Selection from point defects in crystals that contain lead by maximum gap near the Fermi level

The maximum gap near the Fermi level is to be calculated, candidate by candidate, for 10 point defects in crystals that contain lead until one matches 1.16 eV within 0.04 eV. All runs use r2SCAN in the unnamed code. Below, each candidate is given with its distance to the site's neighbours from prior calculations.

| candidate | crystal structure | defect | mean distance to neighbours (Å) |
|---|---|---|---|
| CdPbTeS | R3m | 7.69% As | 2.893 |
| PbTe | rock salt | W-doped, cell of 32 atoms | 2.912 |
| KNaLi6Pb2O8 | P1 | Ag-doped, cell of 36 atoms | 2.283 |
| Pb3TeS2 | P-3m1 | Cl-doped, cell of 24 atoms | 3.225 |
| CdPbSeS | R3m | In-doped, cell of 28 atoms | 2.721 |
| Mg2Pb4Se3S3 | Cm | Sb-doped, cell of 24 atoms | 3.060 |
| Ti3PbO7 | P2_1/m | In-doped, cell of 44 atoms | 2.159 |
| Pb3TeSeS | P3m1 | In-doped, cell of 24 atoms | 2.986 |
| SnPb2TeSe2 | Immm | Ga-doped, cell of 30 atoms | 3.084 |
| SnPbSeS | R3m | In-doped, cell of 28 atoms | 2.961 |

Prior data on point defects in crystals that contain lead link a larger distance to the site's neighbours with a smaller maximum gap near the Fermi level in most cases. This relation directs the search.

For Ga-doped SnPb2TeSe2, the first candidate, the maximum gap near the Fermi level comes out as 0.32 eV. Since the value lies below the target, we choose In-doped CdPbSeS, a crystal with a smaller distance to the site's neighbours (2.721 Å). It returns 0.68 eV. From a straight line through the latest two points, the target corresponds to a distance to the site's neighbours of about 2.237 Å. We calculate Ag-doped KNaLi6Pb2O8 (2.283 Å), the closest match, and obtain 1.37 eV. No remaining candidate has a distance to the site's neighbours in the expected range of 2.283 Å to 2.721 Å, a range that follows from the results and the search rule together. The search therefore stops after three runs. The closest result is 1.37 eV, for Ag-doped KNaLi6Pb2O8.